### Search among crystals of space group Pm for a given minimum direct gap

Candidates are 10 crystals of space group Pm. Want minimum direct gap at 0.60 eV, within 0.10 eV. LDA in VASP 6.6.1, one at a time. Below is the volume per atom for every candidate, taken from earlier calculations.

```
candidate     volume per atom (Å³)
Mg2Sc2AlGaO8                  10.7
AlGa2InP4                     21.0
GaIn5P6                       23.9
BaSrTe2O6                     16.6
Ga3AlN4                       10.9
Al2In2SbAs3                   26.2
BaCaZr2O6                     14.1
MgCd2HgTe4                    33.1
Si5GeN8                       10.6
KNaH4N2                       10.7
```

Earlier results on crystals of space group Pm: as the volume per atom rises, the minimum direct gap mostly falls. A larger volume per atom usually means a smaller minimum direct gap. This guides which candidate to try.

Started with Si5GeN8. Got 4.22 eV.

The value is too high. With a larger volume per atom of 33.1 Å³, MgCd2HgTe4 is next and gives 0.48 eV.

Too low a result points to a smaller volume per atom, and Al2In2SbAs3, at 26.2 Å³, is calculated next, yielding 0.38 eV.

Al2In2SbAs3 moved away from the target, against the rule of thumb. So volume per atom is not all that counts. Search continues. Under target, so smaller volume per atom next. Candidate GaIn5P6, volume per atom 23.9 Å³. Result: 0.62 eV.

The crystal we looked for is found. The search ends.